We calculate the minimum direct gap of 9 films with (100) faces with LDA in VASP, one candidate at a time, until one comes within 0.1 eV of 3.2 eV. Earlier calculations give the mean nearest-neighbour distance of all candidates, collected in the following table.

| candidate | crystal structure | film | mean nearest-neighbour distance (Å) |
|---|---|---|---|
| NaAg2SbS4(100) | I-42m | 6.1 Å | 2.3837 |
| CO2(100) | P4_12_12 | 9.9 Å | 1.3169 |
| Sr2HfTiO6(100) | I4/m | 8.3 Å | 2.0231 |
| Sr2TiSnO6(100) | I4/m | 5.5 Å | 1.9905 |
| AlGaO3(100) | C2/m | 5.8 Å | 1.8251 |
| Mg2ZnO3(100) | P2_1/m | 5.1 Å | 1.8717 |
| Zn5TeS4(100) | I-4m2 | 7.7 Å | 2.2857 |
| MgGeN2(100) | Pna2_1 | 10.9 Å | 1.8530 |
| Al2Ga2InP5(100) | Imm2 | 7.8 Å | 2.3423 |

For films with (100) faces, earlier calculations suggest that as mean nearest-neighbour distance rises, minimum direct gap tends to fall. The choice of the next candidate follows this trend.

For Sr2HfTiO6(100), the first candidate, we get 3.0 eV. Since we fell short, the next choice is Mg2ZnO3(100), with a smaller mean nearest-neighbour distance of 1.8717 Å. Its result is 1.0 eV. This did not go as the rule of thumb suggested: Mg2ZnO3(100) took us further from the target, so there is more to it than the mean nearest-neighbour distance. Since we fell short, the next choice is AlGaO3(100), with a smaller mean nearest-neighbour distance of 1.8251 Å. Its result is 3.2 eV. That matches 3.2 eV within the tolerance, so this crystal is the one, found after three runs.